Among 10 crystals that contain aluminium, the one with a minimum direct gap of 1.17 eV, within 0.02 eV, was sought. The minimum direct gap was calculated for one candidate at a time with PBEsol+D3(BJ) in SIESTA. The geometries were taken from an earlier relaxation with PBEsol.

The candidates are listed below together with their known mean atomic mass.

\begin{tabular}{lr}
\hline
candidate & mean atomic mass (u) \\
\hline
AlBiO3 (P6\_3/mmc) & 56.79 \\
Al3Ga5As4P4 (R3m) & 53.32 \\
Al2InAs3 (I-4m2) & 65.59 \\
Al3SbAs2 (Imm2) & 58.76 \\
Al2Ga2AsP3 (Pm) & 45.16 \\
AlGaO3 (Cm) & 28.94 \\
AlIn4P5 (Cm) & 64.11 \\
AlGa2Sb3 (Imm2) & 88.62 \\
Al2GaSb3 (Cc) & 81.49 \\
GaAlAs2 (P-4m2) & 61.64 \\
\hline
\end{tabular}

In the search, use was made of the tendency, seen in earlier results for crystals that contain aluminium, of a higher mean atomic mass to go mostly with a smaller minimum direct gap.

First, Al2InAs3 was calculated, yielding a minimum direct gap of 1.14 eV. This result is too low, so a candidate with a lower mean atomic mass was taken next: AlIn4P5, with a mean atomic mass of 64.11 u. It gave 1.16 eV. This crystal is thus the one that was looked for, and no further candidates were calculated.